The question here is which biaxial strain in the (001) plane brings the density of SnPbO2 (P4mm) to 7.62 g/cm³ within 0.01 g/cm³. It is answered with rev-vdW-DF2 calculations in VASP 6.6.1. The choice is limited to 0, +1.2, +2.4 and +3.6 %, because runs were possible only at these settings.

We start at +1.2 %, which gives 7.75 g/cm³. Up to this point the value was too high. It is known that stretching a crystal usually lowers its density, so the search moved to +3.6 % and obtained 7.62 g/cm³. This meets the target within the tolerance, which ended the search.